The task is to find the pressure at which WO3 (Pbcn) has a lattice parameter b of 7.54 Å, within 0.02 Å. Each trial is an r2SCAN+SOC calculation in the unnamed code. Only the settings 0, 4, 8 and 12 GPa can be computed. Intermediate values are not available.

At 0 GPa the calculation gives 7.71 Å. As the current value is too high and pressure usually shortens the lattice parameters, the search moves to 4 GPa. This gives 7.59 Å. The direction was correct but the distance too small, so 12 GPa comes next, giving 7.38 Å. With the target bracketed by 4 GPa and 12 GPa, the next trial is at 8 GPa, which returns 7.47 Å. The target of 7.54 Å lies between the results for 4 GPa and 8 GPa, which are neighbouring settings, but neither result is within the tolerance. The closer of the two is 4 GPa, with 7.59 Å. A straight line between the two results reaches the target at about 5.7 GPa.